For VWTe3Se (P3m1), the biaxial strain in the (0001) plane that brings the maximum atomic spin moment to 1.233 μB within 0.005 μB was sought through calculations with r2SCAN in VASP. Before the present calculations, all structures had been relaxed using rev-vdW-DF2. Runs are restricted to the settings -1.2, 0, +1.2 and +2.4 %.

The calculation at 0 %, the first of the series, gave 1.154 μB. As the value was too low and the direction of change was not yet known, a second run was made at +1.2 %. It gave 1.183 μB. A straight line through the last two runs reaches the target at about +3.3 %. The nearest available setting, +2.4 %, gave 1.233 μB. This lies within the tolerance, and the search was ended after three runs.